Calculations with PET-OMat-S in UPET 0.3.1 were made, one candidate at a time, to find which of 11 crystals that contain zirconium reached an elastic constant C33 of 654 GPa, within 9 GPa. The mean nearest-neighbour distance of each candidate was already known from earlier calculations and is listed below.

```
candidate    structure  mean nearest-neighbour distance (Å)
ZrAlC2            R-3m                               2.2404
ZrHfWMo3           R3m                               2.8384
Zr4Ta2CN5         P3m1                               2.2824
Zr2Nb3C2N3         R3m                               2.2439
Zr6AlSiC4        P-6m2                               2.4044
ZrTaAlC          P-3m1                               2.3967
Zr2CN           P4/mmm                               2.3251
SrZrPd2As2         R3m                               2.6709
ZrCr3CN3          P3m1                               2.0642
Zr2Hf2C3N         R-3m                               2.2973
Zr2Hf2NbVN6       P3m1                               2.2147
```

Among crystals that contain zirconium, earlier results had shown that a larger mean nearest-neighbour distance was mostly accompanied by a lower elastic constant C33. I used this to choose the next candidate. The calculation for Zr2Nb3C2N3, the first candidate, gave 402 GPa. To bring the value up, the search moved to a smaller mean nearest-neighbour distance: ZrCr3CN3, with 2.0642 Å, gave 659 GPa. This was the crystal that had been sought, and the search ended there.